Selection among crystals that contain carbon by mean nearest-neighbour distance

A crystal with a mean nearest-neighbour distance of 2.19 Å within 0.01 Å is sought among 11 crystals that contain carbon. The calculations, performed one candidate at a time, employ PBEsol in GPAW 26.7.0.

Known values of mean atomic mass for the candidates are given below.

| candidate | mean atomic mass (u) |
|---|---|
| Ta8C5 (R-3m) | 115.97 |
| GeSn6C5 (Pmm2) | 70.41 |
| HfTaNbC3 (P3m1) | 81.40 |
| Si5Ge3PbC3 (Pm) | 50.13 |
| Ge2SnPb4C3 (P3m1) | 112.88 |
| Si4Sn5C7 (P3m1) | 49.37 |
| LiTiCo6C2 (P4/mmm) | 43.24 |
| V2GaC (R3m) | 45.90 |
| TaWC2 (Imm2) | 97.20 |
| NbSiSnC (Pmm2) | 62.93 |
| Ti2CO (R-3m) | 30.94 |

Within crystals that contain carbon, a higher mean atomic mass has mostly been found together with a larger mean nearest-neighbour distance in previous results, and this observation informs which candidate is examined next. The search starts with Si4Sn5C7, which gives 2.03 Å. With the result too low, TaWC2 is selected for its higher mean atomic mass (97.20 u). Its calculated value is 2.19 Å. Accordingly, this is the crystal in question, and the search ends here.